For Ir (fcc), the pressure is sought at which the mean nearest-neighbour distance equals 2.682 Å within a tolerance of 0.002 Å. The mean nearest-neighbour distance is calculated with MEAM using LAMMPS. Calculations are available only at 0, 5, 10 and 15 GPa.

A first calculation at 0 GPa yields 2.715 Å.

Pressure usually brings the atoms closer together, as is known. As the value so far is too high, the search continues with 5 GPa, which produces 2.704 Å.

A linear estimate from the last two runs places the target at about 15.0 GPa. The run is made at 15 GPa, the nearest available setting, and gives 2.682 Å.

This satisfies the tolerance. The search therefore ends, having required three runs in total.

The runs described above are listed below in the order in which they were carried out.

```
pressure (GPa),mean nearest-neighbour distance (Å)
0,2.715
5,2.704
15,2.682
```